The aim is to find the thickness of a film with (100) faces that brings the electron affinity of Sc3GaN4 (I4/mmm) to 3.472 eV, within a tolerance of 0.020 eV. The calculations are carried out with LDA in CP2K 2026.2. Prior to these calculations, all structures had been relaxed using PBE. The accessible settings are limited to 4.5, 6.7, 9 and 11.2 Å, and the answer is therefore confined to these values.

A first calculation was made at 9 Å. It gave 3.401 eV. The value falls short of the target, and one run alone does not indicate the direction. A second run at 4.5 Å gave 2.971 eV. The change was in the wrong direction. A run at 11.2 Å, on the opposite side, gave 3.468 eV. This result falls within the accepted tolerance around the target of 3.472 eV. No further setting was tested.